Picking a crystal with a set minimum direct gap from crystals of three elements

Which of 9 crystals of three elements has a minimum direct gap of 1.0 eV, within 0.1 eV? The minimum direct gap is calculated for one candidate at a time, with BLYP in VASP 6.6.1. Before these calculations, all structures were relaxed with r2SCAN.

The known values of the mean atomic mass for all candidates are as follows.

| candidate | structure | mean atomic mass (u) |
|---|---|---|
| Ga6AsN5 | P31m | 47 |
| Cd4Te3Se | P-43m | 114 |
| Ga3PN2 | R3 | 45 |
| TaRhO4 | I4_1md | 58 |
| NbCu3Se4 | I-42m | 75 |
| YSc2N3 | Cmcm | 37 |
| SnSiO4 | P2 | 35 |
| Mg2SnO4 | Imma | 33 |
| SiGeO4 | Cc | 27 |

Earlier results indicate that, for crystals of three elements, the minimum direct gap is mostly smaller where the mean atomic mass is higher. The choice of candidates follows this pattern.

We start with SiGeO4, which gives 4.7 eV.

Since the value is too high, we turn to Cd4Te3Se, with a higher mean atomic mass of 114 u. The result is 0.5 eV.

Too low. A lower mean atomic mass should help, so NbCu3Se4 (75 u) comes next and yields 0.4 eV.

Contrary to the rule of thumb, NbCu3Se4 took the value further from the target. The mean atomic mass is clearly not all that counts, and the search continues. Since the value is too low, we turn to TaRhO4, with a lower mean atomic mass of 58 u. The result is 1.0 eV.

This crystal is the one that was looked for, and the search ends here.